For MnPd (CsCl type), the task is to find the biaxial strain in the (110) plane at which the maximum atomic spin moment equals 3.824 μB to within 0.006 μB. The runs below are LDA calculations done in SIESTA 5.4.2. Keep in mind that the settings are fixed in advance. Only -1.5, 0, +1.5 and +3 % can be used.

As a starting point, we take 0 %. The result is 3.749 μB.

This is too low, and a single run does not show which way to go. So a second run is made at +1.5 %. It gives 3.788 μB.

The last two runs define a straight line, which crosses the target at about +2.9 %. At +3 %, the nearest available setting, the result is 3.827 μB.

This meets the tolerance, and the search finishes.